We determine the pressure for which the density of SiGe (zinc blende) equals 4.103 g/cm³ within 0.008 g/cm³, and we do so by running Tersoff calculations in LAMMPS. Our runs are limited to the settings 0, 1, 2, 3 and 4 GPa.

At 0 GPa, our first run yields 3.931 g/cm³. The current value is too low, and pressure raises the density. The next setting is therefore 1 GPa. It returns 3.976 g/cm³. The last two runs suggest, by a straight line, that the target lies at about 3.8 GPa. We therefore run at 4 GPa, the closest available choice, and get 4.101 g/cm³. The search stops here, with three runs in total, because this value matches 4.103 g/cm³ closely enough.